The task is to determine the biaxial strain in the (0001) plane at which the volume per atom of Si7Sn (P3m1) reaches 21.442 Å³, within 0.050 Å³. This is addressed by calculations with PET-MAD-S 1.6 in UPET. Only the following settings can be evaluated: -1, 0, +1 and +2 %.

The starting point is 0 %. The result there is 21.809 Å³. The value so far is too high. Since stretching a crystal usually gives it more volume, the next run uses -1 %, which gives 21.467 Å³. The result agrees with the target of 21.442 Å³ within the tolerance, so no further runs are needed.